At which pressure does the lattice parameter a of ZrHf4N5 (R-3m) reach 3.15 Å, within 0.01 Å? Calculations with PET-MAD-S 1.6 in UPET answer this. Sampling is restricted to 0, 5, 10 and 15 GPa, with nothing in between.

The search begins at 10 GPa, with a result of 3.17 Å.
Next is 15 GPa, chosen because pressure usually shortens the lattice parameters and the value so far is too high. It gives 3.15 Å.
After two runs, 15 GPa gives 3.15 Å, which meets the target of 3.15 Å.